**How we set the refractive index of GaPO4 (P3_121) by changing the pressure**

The question was at which pressure the refractive index of GaPO4 (P3_121) would reach 1.708, within 0.006, and we answered it with LDA calculations in VASP. Only the settings 0, 4, 8 and 16 GPa are admissible for the calculations.

Our first try was at 0 GPa, which came out at 1.668. That first run, at the outermost setting, gave a value that was too low. Nothing lay past it, so we went the other way to 8 GPa, and the result was 1.742. Going by a straight line through the two latest results, the target sat at roughly 4.3 GPa. The closest setting on offer was 4 GPa, which came out at 1.709. The run at 4 GPa gave 1.709, which met the target of 1.708. In all we had made three runs.